Determination of the strain along [110] under uniaxial stress that gives GaP (zinc blende) the required volume per atom

The aim is to find the strain along [110] under uniaxial stress at which the volume per atom of GaP (zinc blende) reaches 20.53 Å³, within 0.02 Å³. This is determined by calculations with PBEsol in VASP. Runs can be carried out at 0, +1.5, +3 and +4.5 % only.

Starting at 0 %, the value obtained is 20.07 Å³. With the value too low, the relation that stretching a crystal usually gives it more volume determines the side on which to continue. The run at +1.5 % returns 20.23 Å³. On a linear estimate from the last two runs, the target lies near +4.3 %. The closest setting available is +4.5 %, and the result there is 20.54 Å³. The result matches the target within the tolerance, and the workflow stops after three runs.